# Screening of crystals of space group P3m1 for a chosen mean nearest-neighbour distance

The aim is to identify, among 11 crystals of space group P3m1, one with a mean nearest-neighbour distance of 2.345 Å (within 0.040 Å), calculating candidates one after another with PBEsol in VASP 6.6.1. Already available for all candidates is the mean atomic mass, as listed here.

```json
[
  {"candidate": "GaAs3N4", "mean atomic mass (u)": 43.81},
  {"candidate": "Al3SbAsP", "mean atomic mass (u)": 51.43},
  {"candidate": "HgSnS2", "mean atomic mass (u)": 95.86},
  {"candidate": "Sc3Al2GaN6", "mean atomic mass (u)": 28.55},
  {"candidate": "Al2CoNi", "mean atomic mass (u)": 42.90},
  {"candidate": "MgBeHg2S4", "mean atomic mass (u)": 70.34},
  {"candidate": "MgCd2Hg3Te6", "mean atomic mass (u)": 134.71},
  {"candidate": "HgPb2SeS2", "mean atomic mass (u)": 126.35},
  {"candidate": "Ti3V3Si2C4", "mean atomic mass (u)": 33.39},
  {"candidate": "Zn3CdSeS3", "mean atomic mass (u)": 60.46},
  {"candidate": "AgSb", "mean atomic mass (u)": 114.81}
]
```

Earlier results for crystals of space group P3m1 show that those with a higher mean atomic mass mostly have a larger mean nearest-neighbour distance. This trend guided the choice of candidates. The first candidate is HgPb2SeS2, with a calculated mean nearest-neighbour distance of 2.874 Å. Too high. A crystal with a lower mean atomic mass is chosen, MgBeHg2S4 (70.34 u), and gives 2.344 Å. Hence this crystal is the one being looked for, and no further candidates need to be examined.